Among 9 crystals of space group Cc, which one has a band gap of 2.309 eV, to within 0.100 eV? Candidates are calculated one after the other with HSE06@PBE in GPAW. All calculations were performed on structures that had been relaxed beforehand with PBEsol.

For all candidates, the mean atomic mass is available in advance. The values are as follows.

```
candidate   mean atomic mass (u)
Na2In2GeS6                    49
Ga3SbAs2                      80
LiAsSe2                       60
Al2GaP3                       36
SiGe                          50
In2Se3                        93
Zn4SiS6                       44
Al2S3                         30
Si3Ge3N8                      30
```

Earlier results for crystals of space group Cc show that those with a higher mean atomic mass mostly have a smaller band gap. This relation is used to guide the choice of candidates.

1. LiAsSe2 is taken as the first candidate. The calculated band gap is 0.736 eV.
2. The value lies below the target. The search therefore moves to Al2GaP3, whose mean atomic mass of 36 u is lower, and obtains 2.297 eV.

This crystal is therefore the one sought, and the search ends after two runs.